The aim is to find the biaxial strain in the (0001) plane that brings the volume per atom of Li2AgAuSn2 (P-6m2) to 18.13 Å³, with a tolerance of 0.05 Å³. Runs were done with LDA in VASP 6.6.1. Apart from -2, -1, 0, +1 and +2 %, no settings are accessible to the runs.

The first run, at 0 %, gives 18.45 Å³.

The value so far is too high. Since stretching a crystal usually gives it more volume, the next run uses −1 %, which gives 18.15 Å³. With this, the tolerance is satisfied and the search was stopped.